The elastic constant C11 of 9 crystals that contain manganese is computed candidate by candidate at the PET-OMat-S level in UPET until a value of 294.64 GPa within 10.00 GPa is obtained.

Earlier calculations provide the volume per atom of every candidate, and these values are collected below.

| candidate | structure | volume per atom (Å³) |
|---|---|---|
| Mn2Fe3Co3 | R-3m | 11.446 |
| HfMnNi2O6 | R3 | 10.663 |
| MnNiRhGe | F-43m | 13.187 |
| Mn5Sn3 | P6_3/mcm | 17.185 |
| Li3Mn | P4/mmm | 16.608 |
| MnCoNi3Pt3 | P-4m2 | 13.095 |
| MnFe2Si | Heusler | 10.854 |
| MnFeCo6Si8 | R3 | 10.966 |
| Mn2GaAgSe4 | I-42m | 25.607 |

In previous results for crystals that contain manganese, the volume per atom and the elastic constant C11 tend to move in opposite directions, so a larger volume per atom is taken to indicate a lower elastic constant C11 when candidates are selected.

The search begins with MnFe2Si, for which an elastic constant C11 of 384.29 GPa is calculated.

As the result is too high, MnNiRhGe is calculated next, its volume per atom of 13.187 Å³ being larger. It yields 125.55 GPa.

Linear estimation based on the last two results indicates a volume per atom of roughly 11.662 Å³. The candidate nearest to this, Mn2Fe3Co3 at 11.446 Å³, results in 294.20 GPa.

This result is within the tolerance, so this crystal was identified as the one sought.